# Screening of films that contain phosphorus by electron affinity

The aim was to find which of 11 films that contain phosphorus had an electron affinity of 2.6 eV, within 0.1 eV. The electron affinity was calculated with r2SCAN+rVV10 in the unnamed plane-wave code for one candidate at a time.

The table below gives the band gap of every candidate, as known from previous calculations.

| candidate | crystal structure | film | band gap (eV) |
|---|---|---|---|
| YPO4(110) | I4_1/amd | 4.9 Å | 5.029 |
| In6SbAs2P3(10-10) | P31m | 6.4 Å | 1.151 |
| Al4SbAsP2(11-20) | R3m | 10.0 Å | 0.699 |
| HgP4(010) | P2_1/c | 10.4 Å | 0.687 |
| In3SbAsP(100) | Imm2 | 8.7 Å | 0.907 |
| AlP(10-10) | wurtzite | 10.0 Å | 2.141 |
| SrCaCu2P2(11-20) | P-3m1 | 8.0 Å | 0.905 |
| Al5As3P2(11-20) | R3m | 8.0 Å | 1.558 |
| Al4GaP5(100) | Imm2 | 7.8 Å | 1.721 |
| AlGa3PN3(010) | Cm | 8.3 Å | 1.608 |
| AlGaIn3P5(010) | Cm | 6.0 Å | 0.879 |

Among films that contain phosphorus, a larger band gap had been found mostly to go with a smaller electron affinity in earlier results. The search made use of this trend.

The first candidate was HgP4(010), whose electron affinity came out as 4.4 eV. To lower the result, a candidate with a larger band gap was selected, namely YPO4(110) (5.029 eV). It gave 2.6 eV. This crystal satisfied the requirement of 2.6 eV, and the search closed after two runs.